Search over strain along [11-20] under uniaxial stress for a set band gap in Al2AsP (P3m1)

We want the strain along [11-20] under uniaxial stress that brings the band gap of Al2AsP (P3m1) to 1.27 eV, give or take 0.01 eV. Calculations with PBE, run in CP2K 2026.2, are used to find it. The geometries used here come from an earlier relaxation with LDA. Runs can only be done at 0, +0.5, +1 and +1.5 %. Nothing in between is available.

The first run, at 0 %, gives 1.37 eV. As the opening run used the end-most setting and the result was too high, the search can only go one way from here. +0.5 % gave 1.34 eV. A straight line through the last two runs reaches the target at about +1.67 %. The nearest setting available is +1.5 %, which gives 1.27 eV. Inside the tolerance, so no further runs are needed. Three runs in all.